Crystals of two elements: screening by minimum direct gap

The minimum direct gap of 11 crystals of two elements is calculated one candidate at a time, with PBE in SIESTA 5.4.2, until one comes within 0.10 eV of 6.34 eV. The crystal structures were relaxed beforehand with PBEsol, a different method from the one used for these values.

The mean atomic mass of each candidate is already known and is listed below.

```
candidate      mean atomic mass (u)
RuSi (P2_13)                   64.6
Ga2Se3 (Cc)                    75.3
In2S3 (P6_1)                   65.2
Si3N4 (P31c)                   20.0
RuP2 (Pnnm)                    54.3
Nb2O5 (Pmm2)                   38.0
Al4C3 (R-3m)                   20.6
Si2Ge (P-3m1)                  42.9
CO2 (P3_121)                   14.7
NiF2 (rutile)                  32.2
Sc2O3 (P-3m1)                  27.6
```

The choice was guided by a trend found in earlier results for crystals of two elements: where the mean atomic mass is higher, the minimum direct gap is mostly smaller.

1. Starting with RuP2, the calculated value is 0.98 eV.
2. Since the result is too low, CO2 is chosen next for its lower mean atomic mass of 14.7 u. Its calculated value is 6.30 eV.

Its value lies within the tolerance, and it is thus the crystal sought.